The question is at which biaxial strain in the (001) plane the density of Si3SnO8 (C2) reaches 2.849 g/cm³, within 0.010 g/cm³. This can be answered with calculations using PBEsol in VASP. Only the following settings can be run: -1.5, 0, +1.5 and +3 %.

A first run at −1.5 % comes out at 3.020 g/cm³. The value so far is too high. Since stretching a crystal usually lowers its density, the next setting to try is +1.5 %, which gives 2.846 g/cm³. That falls within the tolerance around the target, which ends the search. For reference, interpolation between the runs puts exactly 2.849 g/cm³ at about +1.45 %.